It was to be found at which biaxial strain in the (010) plane the band gap of Si5GeN8 (Pm) comes to 4.000 eV, within 0.020 eV. For this, calculations were run with LDA in Quantum ESPRESSO. No runs can be made at settings other than 0, +0.8, +1.6 and +2.4 %.

A first run was made at 0 % and gave 4.065 eV.
Since the first run already used an extreme setting and its value came out too high, the search could only continue in one direction. The next run was made at +0.8 %, which gave 4.011 eV.
This lies within the tolerance, and the search was stopped after two runs.